Using SevenNet with SevenNet-l3i5, the workflow calculates the mean nearest-neighbour distance of 11 crystals that contain caesium one by one until it finds a value of 3.180 Å, within 0.040 Å.

Already known for every candidate, the mean atomic mass is given in the following table.

```
candidate   structure  mean atomic mass (u)
Cs2TaCl6        Fm-3m                  73.3
CsNbO3           P4mm                  54.8
CsLuSn2O6       I-42m                  64.1
Cs2AgF4        I4/mmm                  64.2
CsBrF6            R-3                  40.9
CsKHCl           P4mm                  52.1
Cs2TlBiBr6      Fm-3m                 115.9
Cs2CuPBr6      P4/mmm                  84.0
Cs2TlBiCl6      Fm-3m                  89.2
Cs2NaBiF6       Fm-3m                  61.2
Cs2HgPbF6      P4/mmm                  78.8
```

For crystals that contain caesium, a higher mean atomic mass has mostly been found together with a larger mean nearest-neighbour distance in earlier results. The search uses this to decide which candidate to calculate next.

Beginning with CsNbO3, the workflow obtains a mean nearest-neighbour distance of 2.150 Å. The result falls short of the target, so the search moves to Cs2TlBiBr6, whose mean atomic mass of 115.9 u is higher. It gives 3.188 Å. Since the result lies within the tolerance around the target of 3.180 Å, this crystal is the one sought, and the search is complete.